Question: at which pressure does the lattice parameter a of TaWMo2Si4Ge4 (Imm2) reach 4.5894 Å, within 0.0080 Å? Answered by calculations with PBE in CP2K. The calculations can be done at 0, 5, 10 and 20 GPa and at no other settings.

The first calculation, at 0 GPa, yields 4.6779 Å. Current value: too high. Since pressure usually shortens the lattice parameters, the next setting is 5 GPa. Result: 4.6337 Å.

The last two runs, joined by a straight line, put the target near 10.0 GPa. At 10 GPa, the nearest setting, the result is 4.5944 Å. That meets the target 4.5894 Å within tolerance. Search stopped after three runs.